Runs in Quantum ESPRESSO with PBE are used to find the share of Ga replaced by Al at which the band gap of Ga3InO6 (Cm) comes to 3.083 eV, to within 0.070 eV. No setting other than 0, 33.3, 66.7 and 100 % can be run.

First run at 33.3 %: the result is 2.080 eV. The value is below the target. With only one run the direction is unclear, so 66.7 % is tried next, giving 2.686 eV. A straight line through the two latest points meets the target at roughly 89 %. Next is 100 %, the nearest available, giving 3.099 eV. That is within the tolerance, so the search ends here.